Among 8 films with (11-20) faces, one with an ionisation energy of 5.67 eV, within 0.09 eV, was sought. Each candidate was calculated in turn with HSE06 in Quantum ESPRESSO 7.5. The structures used here came from an earlier relaxation with r2SCAN.

The candidates, with their band gap from earlier calculations, were as follows.

| candidate | crystal structure | film | band gap (eV) |
|---|---|---|---|
| YH2Cl(11-20) | P6/mmm | 3.8 Å | 4.0 |
| B2PN(11-20) | R3m | 8.7 Å | 1.2 |
| SrZrO2(11-20) | R3m | 5.5 Å | 0.3 |
| CaZn2P2(11-20) | P-3m1 | 8.0 Å | 2.0 |
| Al2PN(11-20) | P3m1 | 8.6 Å | 2.0 |
| TiSi3C4(11-20) | P3m1 | 6.3 Å | 2.0 |
| Al2O3(11-20) | R3m | 7.5 Å | 4.9 |
| AlBN2(11-20) | P3m1 | 7.1 Å | 3.6 |

Earlier results for films with (11-20) faces showed that those with a larger band gap mostly had a higher ionisation energy. This guided the choice of candidates.

For SrZrO2(11-20), the first candidate, the ionisation energy came out as 2.72 eV. Too low, so the search moved to a larger band gap, choosing AlBN2(11-20) at 3.6 eV. It gave 5.63 eV. Target met: AlBN2(11-20), with 5.63 eV, after two runs.